To find which of 9 crystals of space group I4/mmm that contain oxygen reaches a volume per atom of 16.7 Å³ within 0.3 Å³, calculations with r2SCAN in the unnamed plane-wave code are made candidate by candidate. Each candidate's mean atomic mass is known beforehand and appears in the table below.

```
candidate,mean atomic mass (u)
Zr3TiO8,37
Nd2CuO4,59
Ba2PbO4,78
Li3SbO4,26
Ba2Fe2Se2Cl2O,70
Cd2SiO4,45
Mg3Zn2O5,28
Sc2SeO2,40
Ca2VO4,28
```

For crystals of space group I4/mmm that contain oxygen, earlier results indicate that the volume per atom is mostly larger where the mean atomic mass is higher. The search uses this as a guide.

First comes Ba2Fe2Se2Cl2O, with a volume per atom of 22.3 Å³. Since the result is too high, the next candidate has a lower mean atomic mass. This is Cd2SiO4, at 45 u, and it gives 10.4 Å³. Taking a straight line through the last two results, a mean atomic mass of about 58 u should meet the target. This makes Nd2CuO4, at 59 u, the next choice, and it gives 13.2 Å³. The search ends here without a suitable crystal. Its guiding rule, applied to the results obtained so far, points to a mean atomic mass between 59 u and 70 u, yet no remaining candidate lies in this interval. Closest was Nd2CuO4, with 13.2 Å³.